## Finding the share of Ga replaced by In that gives AlGa3O6 (R3) a wanted volume per atom

Here we search for the share of Ga replaced by In that gives AlGa3O6 (R3) a volume per atom of 10.413 Å³, within 0.100 Å³, using PBE in VASP 6.6.1. Only the settings 0, 33.3, 66.7 and 100 % are available for runs.

The search begins at 66.7 %, which gives 11.039 Å³. The value is too high. With only one run we cannot yet tell which direction lowers it, so a second run follows at 100 %: 11.969 Å³. A straight line through the last two runs reaches the target at about 44 %. The nearest available setting is 33.3 %, which gives 10.433 Å³. This is within the tolerance, so the search stops here.

For reference, the table gives every run in the order in which it was done.

```
share replaced (%)  volume per atom (Å³)
66.7                              11.039
100                               11.969
33.3                              10.433
```